Which of 12 crystals that contain tin has an estimated Vickers hardness of 6.30 GPa, within 0.20 GPa? The estimated Vickers hardness is determined for one candidate at a time with UPET 0.3.1 using PET-MAD-S 1.6. The mean nearest-neighbour distance of each candidate is known from earlier calculations and is listed in the following table.

| candidate | mean nearest-neighbour distance (Å) |
|---|---|
| Si4GeSn3 (Pm) | 2.476 |
| GeSn6C5 (R3) | 2.231 |
| Si4GeSn (P3m1) | 2.415 |
| Si3Ge2Sn (Imm2) | 2.433 |
| Si5GeSnC5 (Pm) | 1.955 |
| Si3Ge2Sn3 (Cm) | 2.520 |
| Si2Ge3Sn3 (Cm) | 2.510 |
| Si2GeSn5 (I-42m) | 2.659 |
| Si7Sn (I-42m) | 2.387 |
| Si5Ge5SnC (Pm) | 2.261 |
| Si10GeSn5 (P2) | 2.461 |
| SiSn7 (P-43m) | 2.722 |

The choice of candidates was guided by earlier results for crystals that contain tin, in which a larger mean nearest-neighbour distance is mostly accompanied by a lower estimated Vickers hardness.

1. The search starts with SiSn7, for which the calculation gives 3.04 GPa.
2. As the result falls short of the target, the search turns to a crystal with a smaller mean nearest-neighbour distance, namely Si3Ge2Sn3 (2.520 Å), and obtains 4.58 GPa.
3. A straight line through the last two results puts the target at a mean nearest-neighbour distance of about 2.294 Å. Of the remaining candidates, Si5Ge5SnC comes nearest with 2.261 Å, and it gives 7.15 GPa.
4. The linear estimate points to a mean nearest-neighbour distance of about 2.347 Å, and among the crystals still available Si7Sn, at 2.387 Å, lies closest. It gives 7.28 GPa.
5. That Si7Sn moves the result away from the target shows the limits of the rule of thumb, since the mean nearest-neighbour distance is not all that counts. Because the last value is too high, Si4GeSn is chosen next for its larger mean nearest-neighbour distance of 2.415 Å, yielding 6.34 GPa.

This crystal is therefore the one that was sought, and the search ended there.